### Locating the biaxial strain in its plane at which NbSO (single layer) attains a required mean nearest-neighbour distance

The aim here is to find the biaxial strain in its plane for which NbSO (single layer) has a mean nearest-neighbour distance of 2.2218 Å, to within 0.0020 Å. Calculations were carried out with GPAW 26.7.0 at the PBE level. Runs are available at -2.4, -1.2, 0, +1.2 and +2.4 % and at no other settings.

The first run, at -2.4 %, gives 2.2014 Å.

The value obtained so far is too low. Since stretching a crystal usually moves its atoms apart, the next run was made at -1.2 %, which gives 2.2119 Å.

The last two values, joined by a straight line, point to about -0.1 %. Since 0 % is the closest available setting, it was used next and gives 2.2230 Å.

This lies within the tolerance, and the search ends here.